The strain along [0001] under uniaxial stress at which CoO (R-3m) reaches a target density of states near the Fermi level

We search for the strain along [0001] under uniaxial stress that sets the density of states near the Fermi level of CoO (R-3m) to 0.869 states/eV per atom within 0.006 states/eV per atom. Each run uses PBEsol in GPAW. Calculations are available only at -3.6, -2.4, -1.2 and 0 %.

The first run, at 0 %, gives 0.839 states/eV per atom. A value that is too low results from the first, extreme setting. Only the settings on one side stay in play. −2.4 % follows and gives 0.911 states/eV per atom.

We draw a straight line through the last two results. It reaches the target at about −1.0 %. At −1.2 %, the nearest option, we obtain 0.873 states/eV per atom. The search is complete after three runs, as this result lies within the tolerance.

The following table records each run in the sequence in which it was carried out.

```
strain (%)  DOS within 0.4 eV of the Fermi level (states/eV per atom)
0                                                               0.839
−2.4                                                            0.911
−1.2                                                            0.873
```